### Search over biaxial strain in the (001) plane for a target band gap of SiS2 (I-42d)

It is to be determined at which biaxial strain in the (001) plane the band gap of SiS2 (I-42d) is 3.80 eV, with a tolerance of 0.01 eV. HSE06@PBE calculations in GPAW are used for this. Relaxation of the crystal structures was carried out earlier with PBEsol. Runs are possible at -4.5, -3, -1.5 and 0 % and at no other settings.

A first run was made at 0 %, giving 4.00 eV. The first run was made at an end of the available range, and the value obtained was too high. Only settings on one side therefore remain, and -1.5 % is used next. A value of 3.90 eV is obtained. A straight line through the last two runs reaches the target at about -3.0 %. The nearest available setting, -3 %, was run next and gave 3.80 eV. The tolerance is met, so the search is ended here.

All completed runs are given in the following table, listed in the order in which they were made.

| strain (%) | band gap (eV) |
|---|---|
| 0 | 4.00 |
| -1.5 | 3.90 |
| -3 | 3.80 |